The task: find which of 11 crystals of two elements reaches a density of 12.290 g/cm³, within 0.300 g/cm³, calculating one candidate at a time with WC in Quantum ESPRESSO.

The candidates and their known mean atomic mass are as follows:

```json
[
  {"candidate": "In3Ni2 (P-3m1)", "mean atomic mass (u)": 92.4},
  {"candidate": "CoTc3 (Cu3Au type)", "mean atomic mass (u)": 87.5},
  {"candidate": "LiBr (rock salt)", "mean atomic mass (u)": 43.4},
  {"candidate": "InAs (rock salt)", "mean atomic mass (u)": 94.9},
  {"candidate": "VF2 (rutile)", "mean atomic mass (u)": 29.6},
  {"candidate": "WSi2 (I4/mmm)", "mean atomic mass (u)": 80.0},
  {"candidate": "AlO (I4/mmm)", "mean atomic mass (u)": 21.5},
  {"candidate": "NbO (Pm-3m)", "mean atomic mass (u)": 54.5},
  {"candidate": "TaNb2 (cubic Laves)", "mean atomic mass (u)": 122.3},
  {"candidate": "PtSi (P2_13)", "mean atomic mass (u)": 111.6},
  {"candidate": "Hf2Zn (I4/mmm)", "mean atomic mass (u)": 140.8}
]
```

The choice is guided by earlier results for crystals of two elements: where the mean atomic mass is higher, the density is mostly higher as well.

First comes VF2, which gives 4.056 g/cm³.

Too low. Moving to a higher mean atomic mass, the next candidate is PtSi (111.6 u), which yields 12.492 g/cm³.

This is the crystal that was looked for, and the search ends.